Which of these 12 crystals that contain lithium has a mean nearest-neighbour distance of 2.0819 Å, within 0.0400 Å? I calculate the mean nearest-neighbour distance one candidate at a time, with PBE in VASP. Known mean atomic mass for all candidates:

```
candidate   structure  mean atomic mass (u)
KLiSO4           P6_3                  20.3
LiO2            Fd-3m                  13.0
LiFeF4           Cmmm                  23.1
Li4GeS3O       Cmc2_1                  23.6
LiScNb2O6      P4/mmm                  33.4
LiMg2Ag3        P-3m1                  63.2
Li6MnCl8        Fm-3m                  25.3
LiCuH2          I-42d                  18.1
BaLiBi          P-6m2                 117.8
Li2Ti3NbO8       R-3m                  27.0
Li3Ag2F5         Immm                  33.2
K3Li3AsP          R3m                  30.5
```

For crystals that contain lithium, I know from earlier results that the mean nearest-neighbour distance is mostly larger when the mean atomic mass is higher. I pick candidates accordingly. I begin with LiMg2Ag3 and get a mean nearest-neighbour distance of 2.8241 Å. Too high. Moving to a lower mean atomic mass, the next choice is LiCuH2 (18.1 u), which yields 1.7325 Å. A linear estimate gives a mean atomic mass of about 32.5 u. Among the remaining candidates, Li3Ag2F5 is closest with 33.2 u. It gives 2.0824 Å. So this is the one, and I stop here.